Which of 14 gallium-doped crystals has a substitution energy of 0.50 eV, within 0.05 eV? To answer this, the substitution energy is calculated with PET-OMat-S in UPET for one candidate after another.

The table below lists the change in volume per atom of every candidate, taken from earlier calculations.

| candidate | crystal structure | defect | change in volume (%) |
|---|---|---|---|
| AlInAs2 | P-4m2 | Ga-doped, cell of 32 atoms | -1.34 |
| Si5PbC6 | Cm | Ga-doped, cell of 24 atoms | 1.57 |
| Zn3CdHg2S6 | P3m1 | Ga-doped, cell of 36 atoms | 0.95 |
| WSiGe | Cm | Ga-doped, cell of 36 atoms | 0.50 |
| Si3Sn | P3m1 | Ga-doped, cell of 36 atoms | -1.25 |
| Al4CoAg | R-3m | Ga-doped, cell of 24 atoms | 2.33 |
| Cu | fcc | Ga-doped, cell of 27 atoms | 1.03 |
| Si2Ge | P3m1 | Ga-doped, cell of 24 atoms | 0.86 |
| Cd2TeSe | P-4m2 | Ga-doped, cell of 32 atoms | -0.66 |
| LaRhSi3 | I4mm | Ga-doped, cell of 25 atoms | 0.84 |
| ZnAl2 | P-3m1 | Ga-doped, −3% biaxial strain in the (0001) plane, cell of 27 atoms | 0.38 |
| Si6Ge5C | Cm | Ga-doped, cell of 36 atoms | 0.59 |
| InPd3 | I4/mmm | Ga-doped, cell of 32 atoms | -0.98 |
| MgZnO2 | R-3m | Ga-doped, cell of 32 atoms | 1.53 |

Earlier results for gallium-doped crystals show that those with a larger change in volume per atom mostly have a higher substitution energy. This guides the choice of candidates.

First, Ga-doped Al4CoAg is calculated, giving 0.82 eV. Since the value is too high, the next choice is Ga-doped Si5PbC6, with a smaller change in volume per atom of 1.57 %. The result is 1.56 eV. Contrary to the rule of thumb, Ga-doped Si5PbC6 moved the result further from the target. This shows that the change in volume per atom is not all that matters. We continue. Since the value is too high, the next choice is Ga-doped Cd2TeSe, with a smaller change in volume per atom of -0.66 %. The result is 0.50 eV. With this result, the search for a crystal near 0.50 eV is complete.